**Determination of the biaxial strain in the (001) plane at which Fe5Co2 (Fmmm) attains a specified maximum atomic spin moment**

The biaxial strain in the (001) plane at which the maximum atomic spin moment of Fe5Co2 (Fmmm) reaches 2.45 μB, within 0.01 μB, is sought. It is determined by calculations with PBEsol in VASP. Only the settings 0, +0.8, +1.6 and +2.4 % can be used for runs.

The first run, at +1.6 %, gives 2.48 μB. As the result is too high and a single run does not indicate the direction, a second calculation is performed at +2.4 %, yielding 2.51 μB.

A linear estimate from the last two results places the target near +0.80 %. The closest setting available is +0.8 %, which yields 2.45 μB. The tolerance is met, and no further runs are needed. In all, three runs were made.